The task is to find, among 14 crystals that contain tellurium, a crystal whose Fermi velocity is 2.666 ×10⁵ m/s to within 0.200 ×10⁵ m/s. Each candidate is calculated separately using CP2K with LDA.

The table below gives the mean nearest-neighbour distance of each candidate, as known from earlier calculations.

```
candidate  structure  mean nearest-neighbour distance (Å)
LaTe       CsCl type                                 3.35
YSbTeSe          R3m                                 2.90
YBiTeSe          R3m                                 2.95
InTe       rock salt                                 3.06
MgCdTe2         R-3m                                 2.97
YAsTeSe          R3m                                 2.79
MnCdTe2        P-3m1                                 2.88
HgSnTeSe      P4/mmm                                 2.93
HgTe       rock salt                                 2.99
Cd2TeSe         R-3m                                 2.86
Mn2TeSe         P4mm                                 2.39
MnFeTeSe        Pmm2                                 2.40
CdCoTe2          R3m                                 2.55
Cd2TeS          R-3m                                 2.79
```

Earlier results for crystals that contain tellurium indicate that the Fermi velocity tends to be higher when the mean nearest-neighbour distance is larger, so I chose candidates with this in mind.

1. First I calculated HgSnTeSe, and the Fermi velocity is 7.222 ×10⁵ m/s.
2. Since the result is too high, I moved to MnFeTeSe, whose mean nearest-neighbour distance is smaller at 2.40 Å. The result is 3.788 ×10⁵ m/s.
3. The value is above the target. I therefore chose Mn2TeSe, with its smaller mean nearest-neighbour distance of 2.39 Å, and got 2.734 ×10⁵ m/s.

This is the crystal I was looking for, so the search ends after three runs.